**ReWO6 (P4/mmm): volume per atom as controlled by biaxial strain in the (001) plane**

The question addressed here is what biaxial strain in the (001) plane gives ReWO6 (P4/mmm) a volume per atom of 13.738 Å³, to within 0.040 Å³. Each step is a calculation with PBE, carried out in SIESTA 5.4.2. The available settings are limited to -0.75, 0, +0.75 and +1.5 %.

The search begins at 0 %, which yields 13.812 Å³.

It is known that stretching a crystal usually gives it more volume. As the value at this point was too high, -0.75 % was chosen next and returned 13.619 Å³. The search closes with no setting found. 0 % gives the closest result, 13.812 Å³, and is one of the two neighbouring settings -0.75 % and 0 % whose results bracket 13.738 Å³. Joining those results with a straight line gives about -0.29 % for the target.